We search 11 crystals of four elements for a band gap of 1.69 eV, allowing 0.08 eV either way. One candidate at a time, the band gap is calculated with r2SCAN in VASP.

For each candidate, the formation energy is already known from earlier calculations. The values are collected in the following table.

```
candidate             formation energy (eV/atom)
MgScNO (P4/mmm)                          −2.5445
Mg2HgSe2S (Cmc2_1)                       −1.0779
ZrTiSiGe (Pmmm)                          −0.5212
Ca3BBr3N2 (R32)                          −1.9315
SrPt2BiP (I4mm)                          −0.6562
Si4GeSn2C3 (Cm)                           0.3327
TaAl5CuMo (P4/mmm)                       −0.2733
AlGaAsP (I2_12_12_1)                     −0.5833
Ba2BiAsO6 (Fm-3m)                        −2.1741
Ag4TeSe2S3 (C2/m)                        −0.0516
In2CdGeBi4 (I-42m)                        0.0306
```

We can use what earlier results tell us about crystals of four elements. In these, the ones with a higher formation energy mostly have a smaller band gap, and this steers the search.

1. Starting with Si4GeSn2C3, we find a band gap of 0.00 eV.
2. We are too low, which points to a crystal with a lower formation energy. With −1.0779 eV/atom, Mg2HgSe2S fits, and it gives 2.04 eV.
3. A linear estimate from the last two results suggests a formation energy of roughly −0.8359 eV/atom. SrPt2BiP, with −0.6562 eV/atom, is the nearest candidate left, and its result is 0.00 eV.

So the search ends without a match. Going by the results so far and the rule that guided the search, the crystal we want should have a formation energy between −1.0779 eV/atom and −0.6562 eV/atom, but none of the untried candidates falls in that range. The closest result was that of Mg2HgSe2S, at 2.04 eV.